## Finding the pressure that gives Si3SnO8 (Fmm2) the wanted mean nearest-neighbour distance

To find the pressure that brings the mean nearest-neighbour distance of Si3SnO8 (Fmm2) to 1.6145 Å, within a tolerance of 0.0008 Å, a sequence of rigid-ion Morse calculations was run with LAMMPS 22 Jul 2025. In practice this question can only be addressed at 0, 1, 2, 3 and 4 GPa, since these are the only settings at which runs are possible.

The first run, at 0 GPa, gives 1.6309 Å. The result so far was too high, and since pressure usually brings the atoms closer together, the next run used 2 GPa, which gave 1.6223 Å. A linear estimate based on the two latest runs gives roughly 3.8 GPa, and the calculation at the closest available setting, 4 GPa, returns 1.6142 Å. Since this meets the target of 1.6145 Å within the tolerance, the search ended here, having required three runs in all.